Strain along [100] under uniaxial stress needed to reach a target uniaxial stress in Ta2Nb2AsP3 (Pmm2)

At which strain along [100] under uniaxial stress does the uniaxial stress of Ta2Nb2AsP3 (Pmm2) reach −6.1 GPa, within 0.6 GPa? This is answered here by calculations with PBEsol in GPAW. Calculations are available only at the following settings: -2.4, -1.2, +1.2 and +2.4 %.

We begin at +2.4 %, where the calculation gives 5.8 GPa. Because more stretching needs more tensile stress, a result that is too high tells us which side to search on. The next run uses −1.2 % and gives −3.0 GPa. A linear estimate from the last two results puts the target near −2.5 %. We run the closest available setting, −2.4 %, and obtain −6.2 GPa. This meets the target within the tolerance, and the search stops after three runs.